# Selecting one of the crystals of three elements by its density

This section searches 14 crystals of three elements for a density of 8.1 g/cm³, with a tolerance of 0.2 g/cm³. The density is calculated for each candidate in turn, with PBEsol in VASP 6.6.1. Already available for all candidates is the mean atomic mass, listed here:

\begin{tabular}{lr}
\hline
candidate & mean atomic mass (u) \\
\hline
CuAsS2 (P3m1) & 51 \\
TaNb2P3 (P-3m1) & 77 \\
NbAlMo (P3m1) & 72 \\
Al2CuAg (P-6m2) & 56 \\
PrCrS3 (cubic perovskite) & 58 \\
LuMn2Si2 (I4/mmm) & 68 \\
Sc2HfN3 (Immm) & 52 \\
Zr3Ta2Al (R32) & 110 \\
HfNbO4 (P2\_1) & 56 \\
ErVO4 (I-4m2) & 47 \\
Fe2SiO4 (spinel) & 29 \\
YAlS3 (R-3c) & 42 \\
LiCoO2 (R-3m) & 24 \\
NaTlI2 (P4/mmm) & 120 \\
\hline
\end{tabular}

Earlier results for crystals of three elements show that those with a higher mean atomic mass mostly have a higher density. This guides the choice of the next candidate. The search starts with Zr3Ta2Al, whose density comes out as 9.4 g/cm³. Since the value is too high, the search turns to a lower mean atomic mass, choosing TaNb2P3 (77 u). It gives 8.0 g/cm³. This is the crystal the search was looking for, found after two runs.